**Transverse strain of HfTi3O8 (C2/m) as a function of strain along [001] under uniaxial stress**

To find the strain along [001] under uniaxial stress that gives HfTi3O8 (C2/m) a transverse strain of 0.6 % (within 0.1 %), we ran a series of PBE calculations in the unnamed code. Only the settings -1.6, -0.8, +0.8 and +1.6 % can be used here, so any value in between has to be judged from these runs.

The first run, at -0.8 %, gives 0.3 %. The current value is too low, and a crystal that is stretched in one direction usually shrinks across it. This points to -1.6 % as the next setting. The run gives 0.6 %. That result is close enough to the target, and the search ends.